Sought: a crystal among 10 crystals that contain lithium whose mean nearest-neighbour distance is 2.41 Å, within 0.04 Å. The mean nearest-neighbour distance is obtained with PBEsol in Quantum ESPRESSO, for one candidate at a time. Below, the mean atomic mass, already known for every candidate, is listed.

```
candidate,structure,mean atomic mass (u)
LiMn,CsCl type,31
LiCu3O2,Pn-3m,38
NaLiPd6,C2/m,84
Li2GaAu,F-43m,70
LiHg3,Cu3Au type,152
Cs3LiF4,Pm-3m,60
Li2Cd2PN,R3m,47
LiInS2,P3m1,46
Li3SbO4,P-43n,26
Li2VSbO6,R-3,28
```

The choice was guided by earlier results for crystals that contain lithium, in which the mean nearest-neighbour distance is mostly larger where the mean atomic mass is higher.

The search begins with LiCu3O2, which gives 2.16 Å.

The last value lies below the target. Moving to a higher mean atomic mass, Cs3LiF4 (60 u) is calculated, and 2.88 Å is obtained.

A straight line through the last two results puts the target at a mean atomic mass of about 46 u. Of the remaining candidates, LiInS2 comes closest with 46 u, and it gives 2.40 Å.

The target of 2.41 Å is matched within the tolerance by this crystal, and the search was closed after three runs.